SbSI (P2_1/m): the share of S replaced by Se that gives a formation energy of −0.413 eV/atom within 0.001 eV/atom is sought. Each run uses PBEsol in VASP 6.6.1. The available settings are 0, 25, 50, 75 and 100 %, and no others can be run.

First run at 100 % gives −0.411 eV/atom. Run one sat at the edge of the available settings and came out too high. With one side left to search, 75 % is next. Result: −0.413 eV/atom. The target is met within tolerance after two runs. No further runs.